## Setting the density of NiPtSi2 (Pmn2_1) by varying the biaxial strain in the (010) plane

The aim is a density of 9.19 g/cm³ for NiPtSi2 (Pmn2_1), within 0.02 g/cm³. The biaxial strain in the (010) plane required is searched for with MACE-MPA-0 in MACE. No settings other than 0, +1.5, +3 and +4.5 % were considered in the runs.

A first run at +3 % gives 9.03 g/cm³.

The result is too low, and stretching a crystal usually lowers its density. The next setting is therefore +1.5 %, for which 9.18 g/cm³ is obtained.

This is within the tolerance, and the search is ended.